Among crystals that contain selenium: a crystal with a specified transverse speed of sound

Target: a transverse speed of sound of 3.213 km/s, within 0.070 km/s, among 15 crystals that contain selenium. Each candidate is calculated in turn using PBE in VASP. Known values of mean atomic mass for all candidates are as follows.

```
candidate,structure,mean atomic mass (u)
NaBSe2,Amm2,48
Zn4HgTeSe4,Imm2,91
Mg4TeSe3,P-43m,58
Hg4Te2SeS,P3m1,146
Mg3Sn2PbSe6,C2/m,83
ZnCd3Se4,P-43m,90
In2SeS,Pmn2_1,85
Cd4Te3Se,P-43m,114
Zn2Be2SeS3,P3m1,40
MgAlGaSe4,R3m,62
Mg3Se2S,I-4m2,44
Zn3CdSe4,P-43m,78
Zn2Hg2SeS3,Pmm2,88
RuSe2,Pa-3,86
KAuSeO6,P312,46
```

Among crystals that contain selenium, a higher mean atomic mass has mostly gone with a lower transverse speed of sound in earlier results. The choice follows this.

1. First comes Zn2Hg2SeS3. Its transverse speed of sound is 1.882 km/s.
2. The result falls short, so a lower mean atomic mass is tried: Zn2Be2SeS3, at 40 u, gives 3.232 km/s.

The result is close enough to the target, and the search among crystals stops here.